## How the strain along a shortest lattice vector under uniaxial stress sets the ionisation energy of V2O5 (single layer)

Using GPAW with PBE, we search for the strain along a shortest lattice vector under uniaxial stress at which the ionisation energy of V2O5 (single layer) equals 8.612 eV to within 0.006 eV. Only the following settings can be computed: -1.5, 0, +1.5 and +3 %.

We begin at 0 %, which gives 8.649 eV.

We are too high so far, but one point alone does not show the direction. A run at +1.5 % gives 8.611 eV. This is within the tolerance, so the search ends here.